## Setting the in-plane stress of CaZrPd4P4 (C2/m) by adjustment of biaxial strain in the (100) plane

This memo describes a search for the biaxial strain in the (100) plane at which CaZrPd4P4 (C2/m) has an in-plane stress of 1.5 GPa, with a tolerance of 0.1 GPa. The calculations use r2SCAN in VASP. Calculations are available only at the following settings: -1, -0.5, +0.5 and +1 %.

An initial run is made at -0.5 % and gives -0.7 GPa. The value so far is too low. Since more stretching needs more tensile stress, the next run uses +1 %, which gives 1.5 GPa. This satisfies the tolerance, and the search is concluded.